The question is at which biaxial strain in the plane normal to [110] the volume per atom of CsBr (CsCl type) reaches 39.3 Å³, within 0.2 Å³. Calculations with PBEsol in the unnamed plane-wave code answer it. Runs could be performed at -2.12, -1.75, 0, +1.34 and +2.95 % and at no other settings.

A first calculation at 0 % gives 38.2 Å³.

Since stretching a crystal usually gives it more volume and the present value is too low, +2.95 % is the natural next setting. It yields 39.6 Å³.

The target lies between the results at 0 % and +2.95 %, so the next run is at +1.34 %, between them. It gives 38.8 Å³.

The target of 39.3 Å³ lies between the results for the neighbouring settings +1.34 % and +2.95 %, yet neither comes within the tolerance. The closer is +2.95 %, with 39.6 Å³, and a straight line between the two results reaches the target at about +2.35 %.